The aim is to locate the thickness of a film with (001) faces for which the mean nearest-neighbour distance of GeN2 (Pa-3) comes to 1.6130 Å within 0.0005 Å, using HSE06 in the unnamed plane-wave code. The choice is restricted to 4.7, 7, 9.4 and 11.7 Å, since those are the only settings at which runs can be made.

The search begins at 11.7 Å, which gives 1.6148 Å.

The first run used the setting at the very end of the range, and its result was too high, so the search continued with the settings on the only side left, beginning with 9.4 Å. It gave 1.6128 Å. That is within the tolerance of the target, so the search stops here.